Which of 17 crystals of three elements has a mean nearest-neighbour distance of 2.404 Å, within 0.040 Å? We calculate the mean nearest-neighbour distance for one candidate at a time with PBEsol in Quantum ESPRESSO 7.5.

The following table gives the mean atomic mass of the candidates, known before the search.

| candidate | structure | mean atomic mass (u) |
|---|---|---|
| Mn6PdRu | P-6m2 | 67.14 |
| Na4H3F | P4/mmm | 14.25 |
| Co2WMo | Cmmm | 99.41 |
| Zn3SeS2 | P3m1 | 56.54 |
| Cd2TeSe | P-6m2 | 107.85 |
| MgSiSb2 | R3m | 73.98 |
| Ni6HgSn | R-3m | 83.93 |
| CrWN2 | P6_3/mmc | 65.96 |
| TaVGe4 | Pmc2_1 | 87.07 |
| OsTcO6 | P4/mmm | 47.90 |
| Al2Ni2Cu3 | R3m | 51.71 |
| Al2AsP | R3m | 39.96 |
| CoNiPd2 | P2/m | 82.62 |
| GaAlN2 | Pca2_1 | 31.18 |
| SrZn2Ge2 | I4/mmm | 72.73 |
| KTlBr2 | P-3m1 | 100.82 |
| ZrTi2N3 | C2/m | 38.16 |

For crystals of three elements, earlier results indicate that the mean atomic mass and the mean nearest-neighbour distance mostly rise together. The search therefore picks candidates by their mean atomic mass.

The search begins with Na4H3F. Its mean nearest-neighbour distance comes out at 2.353 Å. To bring the result up toward the target, we choose a higher mean atomic mass: GaAlN2 with 31.18 u, giving 1.902 Å. With GaAlN2, the result moves the wrong way despite the rule of thumb. Other factors besides the mean atomic mass matter, and the search goes on. Since the value is too low, the next choice is Mn6PdRu, with a higher mean atomic mass of 67.14 u. The calculation returns 2.408 Å. That identifies the crystal in question, which ends the search after three runs.